Which of 8 films with (11-20) faces has an ionisation energy of 4.46 eV, within 0.04 eV? We calculate the ionisation energy one candidate at a time with PBEsol in VASP. Earlier calculations supply the band gap for all candidates. We list them in the table below.

| candidate | crystal structure | film | band gap (eV) |
|---|---|---|---|
| GaBSbN(11-20) | P3m1 | 3.4 Å | 1.432 |
| BaPbH6(11-20) | R-3m | 3.6 Å | 0.862 |
| ScAlInN3(11-20) | P3m1 | 6.2 Å | 0.320 |
| ScAgS2(11-20) | R3m | 3.7 Å | 1.933 |
| Al2GaSb3(11-20) | P3m1 | 10.9 Å | 0.421 |
| In2PN(11-20) | R3m | 7.6 Å | 0.605 |
| Al3Ga5In2N10(11-20) | – | 8 Å, In at the surface | 1.413 |
| Cs2O(11-20) | R-3m | 12.4 Å | 0.834 |

Among films with (11-20) faces, a larger band gap mostly goes with a higher ionisation energy, according to earlier results. This guides our choice of candidates.

A first calculation for In2PN(11-20) yields 5.17 eV. That is too high, so we take a crystal with a smaller band gap: ScAlInN3(11-20), with 0.320 eV. It gives 4.49 eV. This meets the target 4.46 eV, so this crystal is the one we look for. The search ends after two runs.